For Ti4Al7Co (Imm2), we vary the biaxial strain in the (001) plane until the mean nearest-neighbour distance matches 2.68 Å within 0.01 Å. All runs use PBE in Quantum ESPRESSO. The available settings are limited to -4.5, -3, -1.5 and 0 %.

A first run at 0 % gives a value of 2.72 Å.

We know that stretching a crystal usually moves its atoms apart. As the present value is too high, the search continues with −3 % and obtains 2.68 Å.

The search therefore ends after two runs, since the result falls within the tolerance.